Our target is a minimum direct gap of 2.04 eV, with a tolerance of 0.10 eV, somewhere among 13 crystals of three elements. We calculate the candidates one by one with HSE06 in VASP.

The following table gives the volume per atom for each candidate, as obtained in earlier calculations.

| candidate | structure | volume per atom (Å³) |
|---|---|---|
| TaIrSn | half-Heusler | 19.6 |
| CaPb2O5 | C2/c | 15.5 |
| MgHfN2 | R-3m | 11.1 |
| LiTaO2 | P6_3/mmc | 9.4 |
| HgPb4Te5 | C2/m | 33.4 |
| MgSiP2 | I-42d | 20.7 |
| YVO4 | I4_1/amd | 13.3 |
| Sn2PbTe3 | P-3m1 | 32.9 |
| CdWS4 | I4_1/a | 28.9 |
| LaYO3 | cubic perovskite | 15.7 |
| ZnSnP2 | I-42d | 22.7 |
| AlAuTe2 | I-42d | 30.0 |
| CuAsN2 | I-42d | 11.1 |

In earlier results for crystals of three elements, the minimum direct gap has mostly been smaller where the volume per atom is larger, so the volume per atom serves as a guide for picking candidates.

We start with LaYO3, which gives 3.47 eV.

Too high, so we choose a larger volume per atom. The next candidate is CdWS4 (28.9 Å³), which gives 1.97 eV.

Since this matches 2.04 eV within the tolerance, the search ends with this crystal.